# Finding the right biaxial strain in the (001) plane for a chosen density in BaSrHf2O6 (P4/mmm)

The question here is which biaxial strain in the (001) plane brings the density of BaSrHf2O6 (P4/mmm) to 8.13 g/cm³, within 0.02 g/cm³. We answer it with PET-OMat-S+D3(BJ) calculations in UPET. The possible settings are -2, -1, 0, +1 and +2 %. Runs at other values are not an option.

The first run, at +2 %, gives 7.65 g/cm³. Physics gives a clear hint here, since stretching a crystal usually lowers its density. As the value so far is too low, the next step is 0 %, which yields 7.89 g/cm³. A straight line through the last two runs reaches the target at about -2.0 %. The nearest available setting is -2 %, which gives 8.14 g/cm³. This meets the target of 8.13 g/cm³ within the tolerance, so no further runs are needed. In all, the search took three runs.